## On the biaxial strain in the (001) plane required for a chosen volume per atom in HfH2 (I4/mmm)

The aim is to find the biaxial strain in the (001) plane at which HfH2 (I4/mmm) has a volume per atom of 8.517 Å³, to within 0.008 Å³. Each run uses PBEsol in the unnamed code. No setting other than -1.6, -0.8, 0, +0.8 and +1.6 % is available for a run.

Starting at -1.6 %, the calculation returns 8.399 Å³. So far the result is too low. It is known that stretching a crystal usually gives it more volume. The search therefore moves to 0 %, which gives 8.473 Å³. A straight line through the last two runs reaches the target at about +0.95 %. The nearest available setting is +0.8 %, which gives 8.518 Å³. This meets the tolerance. The search is complete.